At which pressure does the lattice parameter c of AlAgS2 (I-42d) come to 10.30 Å, within 0.01 Å? Calculations with HSE12 in VASP 6.6.1 answer this. Runs are available only at the following settings: 0, 1, 2 and 3 GPa.

At 3 GPa, the first result is 10.18 Å. Status: too low. Because pressure usually shortens the lattice parameters, the search moves to 1 GPa, which yields 10.30 Å. The result meets the target of 10.30 Å within tolerance. The search ends after two runs.